I was looking for one among 8 crystals that contain silicon with a maximum zone-centre phonon frequency without LO shift of 1020 cm⁻¹, to within 20 cm⁻¹. Each candidate was calculated in turn in VASP 6.6.1 using PBEsol.

The table below gives the known mean atomic mass of each candidate.

```
candidate     structure  mean atomic mass (u)
Co3PdSi4             R3                    49
SiO2              I-42d                    20
SrPtSi3            I4mm                    73
Co2Si      antifluorite                    49
Si5GeN8              Pm                    23
Si4GePbN8         F-43m                    36
Si5C               P3m1                    25
AlMo4SiN2         P-6m2                    58
```

I relied on a trend seen in earlier results for crystals that contain silicon: a higher mean atomic mass mostly came with a lower maximum zone-centre phonon frequency without LO shift.

The search began with Si5C, for which I got 720 cm⁻¹. The result fell short, so the next pick was SiO2, which has a lower mean atomic mass (20 u). That gave 1110 cm⁻¹. A linear estimate from the previous two results put the target at a mean atomic mass near 21 u. Next was Si5GeN8, whose mean atomic mass of 23 u was the closest left, and it came out at 1031 cm⁻¹. That matched the target of 1020 cm⁻¹ within the tolerance, which made this crystal the answer.